The task is to pick out, from 8 crystals of space group Pbam, a crystal whose minimum direct gap is 3.32 eV within 0.10 eV. Each candidate is calculated in turn with SCAN, using VASP. These values were computed on structures that had already been relaxed with r2SCAN.

We already know the mean atomic mass of all the candidates. They are listed here:

<table>
<tr><th>candidate</th><th>mean atomic mass (u)</th></tr>
<tr><td>Ta2O5</td><td>63.13</td></tr>
<tr><td>Nb2S5</td><td>49.44</td></tr>
<tr><td>Nb2Se5</td><td>82.95</td></tr>
<tr><td>Ca2GeO4</td><td>30.97</td></tr>
<tr><td>Ca2PbO4</td><td>50.19</td></tr>
<tr><td>Ca2HfO4</td><td>46.09</td></tr>
<tr><td>Ca2SnO4</td><td>37.55</td></tr>
<tr><td>Sr2PbO4</td><td>63.78</td></tr>
</table>

Earlier results for crystals of space group Pbam show that those with a higher mean atomic mass mostly have a smaller minimum direct gap, so I used that to guide the choice.

The first calculation, for Nb2S5, gave 0.64 eV. The result lies below the target. The next candidate was Ca2GeO4, with a lower mean atomic mass of 30.97 u, and it gave 3.46 eV. The linear estimate from the last two results is a mean atomic mass of about 31.89 u. The remaining candidate nearest to that is Ca2SnO4, at 37.55 u, and it gave 3.39 eV. Since that is close enough to 3.32 eV, this crystal is the one the search was meant to find, and the search ends after three runs.